Runs at different values of the biaxial strain in the (010) plane were performed with PBEsol+D3 in GPAW 26.7.0 in order to bring the band gap of Ga8GeSnO16 (P-1) to 2.24 eV, within 0.01 eV. Prior to these calculations, all structures had been relaxed with r2SCAN. The set of settings for which runs are possible is limited to -3, -2, -1 and 0 %.

Starting at -2 %, the calculation yields 2.31 eV.

This value is too high. Since a single run does not show in which direction the setting must be changed, a second calculation is performed at -3 %, which gives 2.39 eV.

A straight line through the last two results reaches the target at about -1.1 %. The nearest available setting, -1 %, gives 2.24 eV.

This is within the tolerance of the target, 2.24 eV, and the search was ended after three runs.